Which of 10 crystals that contain magnesium has an effective electron mass of 0.27 mₑ, within 0.02 mₑ? The effective electron mass is calculated with PBEsol in VASP for one candidate at a time.

The band gap of each candidate is known from earlier calculations:

| candidate | band gap (eV) |
|---|---|
| MgBeCd2Se4 (Pmm2) | 1.39 |
| MgZn2Te3 (I-4m2) | 1.45 |
| Mg4Zn3O7 (Cm) | 2.46 |
| Cs2MgZnF6 (Fm-3m) | 5.38 |
| MgZnHgTe3 (C222) | 0.71 |
| LiMgBO3 (C2/c) | 4.61 |
| Mg3As2 (Pn-3m) | 0.60 |
| MgHfAl2O6 (P4/mmm) | 2.13 |
| MgScGaSnN4 (Pm) | 1.22 |
| MgGeAsN (P3m1) | 0.86 |

The choice relies on earlier results for crystals that contain magnesium: where the band gap is larger, the effective electron mass is mostly larger. The first candidate is Cs2MgZnF6, with an effective electron mass of 0.48 mₑ. A candidate with a smaller band gap should bring the value down. The next one is Mg4Zn3O7, whose band gap is 2.46 eV, and it gives 0.28 mₑ. This crystal matches the target of 0.27 mₑ. The search ends after two runs.